### Biaxial strain in the (0001) plane as a control on the mean nearest-neighbour distance of GaS (P6_3/mmc)

This search targets a mean nearest-neighbour distance of 2.359 Å, within 0.001 Å, for GaS (P6_3/mmc). The variable is the biaxial strain in the (0001) plane, and MACE-MPA-0+D3(BJ) calculations in MACE 0.3.16 supply each value. We restrict the runs to -1, 0, +1 and +2 %, and no intermediate settings are computed.

We begin at 0 % and obtain 2.339 Å.

The value so far is too low. Since stretching a crystal usually moves its atoms apart, the search moves to +2 %, which gives 2.359 Å. The value now falls within the tolerance, which ends the search after two runs.